Using the unnamed code with PBE+D3(BJ), we search for the biaxial strain in the (0001) plane that brings the density of WMoTe2Se2 (P-6m2) to 9.070 g/cm³ within 0.020 g/cm³. Calculations are available only at -2.25, -1.5, -0.75 and 0 %.

The first run, at 0 %, gives 8.763 g/cm³. The result so far is too low. Given that stretching a crystal usually lowers its density, -0.75 % is run next and yields 8.868 g/cm³.

A linear estimate from the last two runs points to about -2.19 %. We run the nearest setting, -2.25 %, and obtain 9.083 g/cm³. With this result within tolerance, the search for 9.070 g/cm³ ends.